Mean nearest-neighbour distance of W2Se3S (single layer) as a function of biaxial strain in its plane

Target: a mean nearest-neighbour distance of 2.4913 Å ± 0.0020 Å for W2Se3S (single layer), by adjusting the biaxial strain in its plane. Calculations: PBE, VASP. Runs are restricted to 0, +1.2, +2.4 and +4.8 %, and no other settings can be requested.

Starting at 0 %, the result is 2.4835 Å. So far the result is too low. It is known that stretching a crystal usually moves its atoms apart, so +1.2 % is the next setting to try. It gives 2.4912 Å. This matches the target of 2.4913 Å within tolerance. The search stops after two runs.